Target volume per atom for SnSeS (P3m1): search over biaxial strain in the (0001) plane

For SnSeS (P3m1), the biaxial strain in the (0001) plane is varied until the volume per atom comes to 23.21 Å³ within 0.01 Å³. Runs use SIESTA with LDA. Only the settings 0, +1, +2 and +3 % are available for runs.

The search starts at +1 % with a result of 23.06 Å³.

With the value too low, the search moves toward +2 % because stretching a crystal usually gives it more volume. That run gives 23.16 Å³.

The last step went the right way but not far enough, so the next run is at +3 %, further on. It gives 23.21 Å³.

The result lies within the tolerance of the target, and the search stops after three runs.